The aim is to find the biaxial strain in the (110) plane that brings the volume per atom of Mo2N (I4_1/amd) to 11.921 Å³, to within 0.020 Å³. Calculations use PET-OMat-S in UPET. We can run at -1, 0, +1 and +2 % only.

We start at +1 % and obtain 12.186 Å³. Next comes -1 %, chosen because stretching a crystal usually gives it more volume and the value so far is too high. This run gives 11.933 Å³. Since this falls within the tolerance, no further run is needed.